This entry looks for the share of Sn replaced by Ge at which SnO2 (Pbcn) has a lattice parameter a of 4.48 Å, within 0.02 Å. The runs use rev-vdW-DF2 in CP2K. Calculations can be run at 0, 25, 50, 75 and 100 % and at no other settings.

The first calculation is done at 0 %. It gives 4.80 Å. The first run sat at the edge of the available settings. It came out too high. Settings on only one side are left to try. The run with 25 % gives 4.70 Å. The next setting comes from a straight line through the last two runs, which gives about 80 %. The nearest available choice is 75 %. The run there gives 4.49 Å. The search ends here, after three runs. The result is within the tolerance.